The question here is at which pressure the lattice parameter c of GeC (wurtzite) reaches 5.271 Å, within 0.002 Å. We answer it with PBEsol calculations in GPAW. Runs can be done at 0, 1.5, 3 and 4.5 GPa, but not at any setting in between or beyond.

The first run, at 0 GPa, gives 5.311 Å.

The current result is too high. Given that pressure usually shortens the lattice parameters, the setting 1.5 GPa is the sensible next step, and it yields 5.298 Å.

A straight line through the last two runs reaches the target at about 4.6 GPa. The nearest available setting is 4.5 GPa, which gives 5.272 Å.

This lies within the tolerance, and we stop here after three runs.